Which of the 12 crystals of three elements reaches a maximum zone-centre phonon frequency without LO shift of 406.82 cm⁻¹, within 20.00 cm⁻¹, follows from calculations with PBE in Quantum ESPRESSO 7.5, run for one candidate at a time.

Each candidate already has a calculated volume per atom from earlier work, listed here:

| candidate | structure | volume per atom (Å³) |
|---|---|---|
| SiGeSn2 | P3m1 | 28.950 |
| GaAlN2 | P4/mmm | 9.112 |
| Zn2TeS | P3m1 | 24.804 |
| AlGa2Sb3 | Imm2 | 29.915 |
| Al5GaN6 | R3 | 10.849 |
| Sc3InN4 | Pm-3m | 11.885 |
| ScGaO3 | R32 | 11.006 |
| BC2N | P222_1 | 5.917 |
| AlInO3 | Cc | 15.408 |
| Ba2NF | P-3m1 | 23.093 |
| Tl3BrF2 | P-6m2 | 27.047 |
| LiBeSb | P6_3/mmc | 19.491 |

Earlier results for crystals of three elements show that those with a larger volume per atom mostly have a lower maximum zone-centre phonon frequency without LO shift. This guides the choice of candidates.

ScGaO3 comes first and gives 629.08 cm⁻¹.

Too high. A candidate with a larger volume per atom follows, namely LiBeSb at 19.491 Å³, and yields 546.45 cm⁻¹.

Since the value lies above the target, the search picks Zn2TeS, whose volume per atom of 24.804 Å³ is larger. It gives 280.47 cm⁻¹.

The last two results, joined by a straight line, point to a volume per atom of about 22.280 Å³. Ba2NF (23.093 Å³) lies nearest and gives 410.45 cm⁻¹.

This crystal meets the target of 406.82 cm⁻¹, so no further candidate follows.